Task: among 12 films that contain germanium, identify one whose maximum atomic spin moment is 0.7 μB to within 0.1 μB. The maximum atomic spin moment is obtained with PBEsol calculations in VASP, one crystal at a time. All structures were first relaxed using PBE. The candidates and their densities of states near the Fermi level, as found in earlier calculations, are given in the table.

\begin{tabular}{lrrr}
\hline
candidate & crystal structure & film & DOS within 0.2 eV of the Fermi level (states/eV per atom) \\
\hline
MnGaGe(001) & P4/nmm & 17.6 Å & 0.5 \\
Ti3Ag2PdGe3(10-10) & – & 12 Å, Pd at the surface & 0.8 \\
Ni6PtGe(111) & – & 8 Å, Ge at the surface & 1.6 \\
Fe3Ge(111) & Cu3Au type & 10.5 Å & 0.6 \\
MnNi2Ge2(001) & Cmcm & 14.9 Å & 0.6 \\
TiAgGe(10-10) & – & 12 Å, Ag at the surface & 0.8 \\
FeCo2Ge(110) & Heusler & 8.1 Å & 0.6 \\
MnNi2Ge(110) & Heusler & 8.2 Å & 0.7 \\
TiVGe4(110) & F222 & 8.6 Å & 0.6 \\
Ti3ZnAg2Ge3(10-10) & – & 12 Å, Zn at the surface & 0.7 \\
Mn2SiGe(001) & P2\_1 & 13.8 Å & 0.8 \\
Ti3TlAg2Ge3(10-10) & – & 12 Å, Tl at the surface & 0.9 \\
\hline
\end{tabular}

Among films that contain germanium, a higher density of states near the Fermi level has mostly gone with a smaller maximum atomic spin moment in earlier results, and we use this to choose. Starting with FeCo2Ge(110), the calculated maximum atomic spin moment is 2.9 μB. Since the value exceeds the target, we choose a higher density of states near the Fermi level: Ti3TlAg2Ge3(10-10) (0.9 states/eV per atom), which gives 0.0 μB. Since the value falls short of the target, we choose a lower density of states near the Fermi level: MnNi2Ge(110) (0.7 states/eV per atom), which gives 3.9 μB. The result is too high, so a crystal with a higher density of states near the Fermi level comes next: TiAgGe(10-10), with a density of states near the Fermi level of 0.8 states/eV per atom. It gives 0.6 μB. That is close enough to the target, so this crystal is the answer.